**The band gap of AlGaInP3 (Imm2) as a function of the biaxial strain in the (001) plane**

The question here is at which biaxial strain in the (001) plane the band gap of AlGaInP3 (Imm2) comes to 1.28 eV, to within 0.01 eV. Calculations with PBE in VASP 6.6.1 are used to find it. The settings open to us are limited to -1.5, 0, +1.5 and +3 %, so only these can be considered.

We start with 0 % and obtain 1.36 eV. Since the result is too high and one run does not show which way to move, a second run follows at +1.5 %. It yields 1.28 eV. That lies close enough to the target of 1.28 eV, and the search is complete after two runs.